To find where the density of MoSe2 (P6_3/mmc) comes to 6.891 g/cm³, within 0.010 g/cm³, we vary the biaxial strain in the (11-20) plane and calculate each setting with HSE06+D3 in VASP 6.6.1. Only the settings 0, +0.8, +1.6 and +2.4 % are available for calculation.

The first run, at 0 %, gives 6.988 g/cm³. The current value is too high. It is known that stretching a crystal usually lowers its density, so the search shifts to +1.6 % and finds 6.801 g/cm³. Drawing a straight line through the two latest points puts the target near +0.83 %. At +0.8 %, the nearest setting we can use, the value is 6.896 g/cm³. This one is within the tolerance, and the search finishes.